Using r2SCAN in VASP, we search for the share of Ge replaced by Pb that gives GeTe (R3m) a volume per atom of 34.8 Å³, within 0.3 Å³. The choice is limited to 0, 25, 50, 75 and 100 %, because runs were possible only at these settings.

The search begins at 25 %, and the result there is 30.9 Å³. This lies below the target. To find out which way to go, a second run is made at 75 %, and it gives 34.2 Å³. The value approached the target but did not reach it, so 100 % is tried next and gives 34.9 Å³. This meets the target within the tolerance, which ended the search. If the runs are interpolated, the setting for exactly 34.8 Å³ is about 96.4 %.